# Value of the biaxial strain in the (001) plane for a chosen in-plane stress in BaSrTi2O6 (Fm-3m)

Calculations with PBEsol in VASP are used to find the biaxial strain in the (001) plane that brings the in-plane stress of BaSrTi2O6 (Fm-3m) to -9.8 GPa, within 0.9 GPa. Calculations are available only at the following settings: -2.4, -1.2, +1.2 and +2.4 %.

A first run is made at +1.2 %. It gives 4.2 GPa. The result is too high, and because more stretching needs more tensile stress, the next setting is -1.2 %. It yields -4.7 GPa. A linear estimate from the last two runs points to about -2.6 %. The closest setting available is -2.4 %, which gives -10.1 GPa. With this value inside the tolerance, the search is complete after three runs.